### Dependence of the density of MgI2O6 (P3) on the biaxial strain in the (0001) plane

For MgI2O6 (P3), the biaxial strain in the (0001) plane is varied until the calculated density equals 4.936 g/cm³ within 0.006 g/cm³. All runs use PBE+D3(BJ) in VASP. Calculations are available only at the settings -1.6, -0.8, 0, +0.8 and +1.6 %.

Starting at +0.8 %, the calculation produces 4.854 g/cm³.

It is established that stretching a crystal usually lowers its density. Since the value so far is too low, the search moved to 0 %, where the calculation gave 4.883 g/cm³.

A straight line through the last two runs reaches the target at about −1.46 %. The nearest available setting is −1.6 %, which gives 4.938 g/cm³.

The result falls within the tolerance, which ends the search after three runs.